Screening crystals of space group Fd-3m that contain oxygen by lattice parameter a

The search covers 12 crystals of space group Fd-3m that contain oxygen and looks for a lattice parameter a of 6.8478 Å ± 0.0900 Å. Each candidate gets its own PBEsol calculation in GPAW.

The table gives the known mean atomic mass of each candidate.

| candidate | mean atomic mass (u) |
|---|---|
| Sc2Ti2O7 | 27 |
| RbOs2O6 | 62 |
| Ta2Sn2O7 | 65 |
| Lu2Zr2O7 | 59 |
| Ni3O4 | 34 |
| KTlO2 | 69 |
| V2Cd2O7 | 40 |
| KBO2 | 20 |
| KOs2O6 | 57 |
| Sc2Si2O7 | 23 |
| NaOs2O6 | 55 |
| CsOs2O6 | 68 |

Earlier results for crystals of space group Fd-3m that contain oxygen show a trend: the mean atomic masses and lattice parameters a mostly rise together. This trend steers the choice of the next candidate.

The candidate NaOs2O6 goes first and gives 10.0459 Å. Since the value is too high, we choose KBO2, whose mean atomic mass is lower at 20 u. Its result is 6.8599 Å. The value falls within the tolerance, which makes this the crystal the search looks for.